### Finding the biaxial strain in the (0001) plane that gives Pb3Se2S (P-3m1) a chosen maximum zone-centre phonon frequency without LO shift

At which biaxial strain in the (0001) plane does the maximum zone-centre phonon frequency without LO shift of Pb3Se2S (P-3m1) come to 201.67 cm⁻¹, within 0.50 cm⁻¹? The following runs with PBEsol in GPAW 26.7.0 settle this. In this workflow the setting can take the values -1.5, -0.75, 0, +0.75 and +1.5 % and nothing in between.

The first run, at -0.75 %, gives 202.55 cm⁻¹.

The value is too high. With only one run we cannot tell the direction, so we try -1.5 % next and get 204.84 cm⁻¹.

Since the last step went the wrong way, we switch to 0 % and get 200.17 cm⁻¹.

No available setting meets the tolerance. The neighbouring settings -0.75 % and 0 % bracket the target of 201.67 cm⁻¹, yet both miss it. Of these, -0.75 % comes closest with 202.55 cm⁻¹. Interpolating linearly between their results puts the target at about -0.47 %.